Step by step: choosing the biaxial strain in the (001) plane for a wanted volume per atom in La2C3 (I-43d)

In this example, the question is at which biaxial strain in the (001) plane the volume per atom of La2C3 (I-43d) reaches 17.205 Å³, within 0.040 Å³. To answer it, we run calculations with PET-MAD-S 1.6 in UPET. You cannot pick any value you like here. Runs are possible at -1.6, -0.8, 0, +0.8 and +1.6 %, and at no other settings.

The first calculation, at +1.6 %, gives 17.390 Å³.
So far the value is too high. Since stretching a crystal usually gives it more volume, the next setting should lie on the side this points to, so we try +0.8 %. It gives 17.200 Å³.
We are now within the tolerance, which ends the search after two runs.
If we interpolate between the runs, the setting for exactly 17.205 Å³ comes out at about +0.821 %.